Task: find which of 16 crystals that contain oxygen has a density of 5.34 g/cm³, within 0.20 g/cm³. The density is calculated for one candidate at a time, with SevenNet-l3i5 in SevenNet 0.13.0. Known mean atomic mass for all candidates:

| candidate | mean atomic mass (u) |
|---|---|
| Mg3Zn4CdO8 (Pm) | 35.93 |
| Zn2In2O5 (P6_3/mmc) | 48.93 |
| Ti3WO8 (Immm) | 37.95 |
| Al4CO4 (Cmc2_1) | 20.44 |
| Sr2CaTa3O9 (P4/mmm) | 60.14 |
| AlHO2 (Pa-3) | 15.00 |
| CaRuO3 (P6_3/mmc) | 37.83 |
| Mg2ScNbO6 (P4/mmm) | 28.25 |
| Si3GeO8 (Pmm2) | 23.74 |
| LiAu7O4 (C2/m) | 120.81 |
| CaHfSO2 (P4/mmm) | 56.53 |
| CaTiO3 (I4/mcm) | 27.19 |
| ZrNbO4 (Pmn2_1) | 41.35 |
| Cu2O (antifluorite) | 47.70 |
| LiNb2O5 (Cmmm) | 34.09 |
| KO3 (I4/mcm) | 21.77 |

Guide for the choice: among crystals that contain oxygen, a higher mean atomic mass has mostly come with a higher density in earlier results.

Al4CO4 is calculated first and gives 2.68 g/cm³.

Too low, so we look for a higher mean atomic mass. Zn2In2O5 has 48.93 u. It gives 6.03 g/cm³.

The last two results, on a straight line, point to a mean atomic mass of about 43.06 u. ZrNbO4 (41.35 u) is nearest and gives 5.35 g/cm³.

That matches the target of 5.34 g/cm³. This is the crystal sought.